The task is to bring the maximum zone-centre phonon frequency without LO shift of Mg3Sb2 (P-3m1) to 258 cm⁻¹, within 1 cm⁻¹, by changing the biaxial strain in the (0001) plane. Each run is a PBEsol calculation in the unnamed code. The choice is limited to -2.25, -1.5, -0.75 and 0 %. A run at a setting in between is not possible.

We start at 0 %. The result is 246 cm⁻¹. The first setting lies at the end of the range. Its value is too low. So the search continues on the one side that is left, with -1.5 %. This gives 252 cm⁻¹.

The step helped, but too little. A run further on, at -2.25 %, gives 257 cm⁻¹. This meets the target. The search is over after three runs.